Calculations with PBE in VASP are used to find the pressure at which TiO2 (C2/m) has a volume per atom of 12.061 Å³, to within 0.020 Å³. No settings other than 0, 2, 4 and 6 GPa were considered in the runs.

At 0 GPa, the first run yields 12.198 Å³.

The result is too high, and pressure lowers the volume per atom. The next setting is therefore 2 GPa, for which 12.065 Å³ is obtained. With this, the tolerance is satisfied. In total, two runs were made.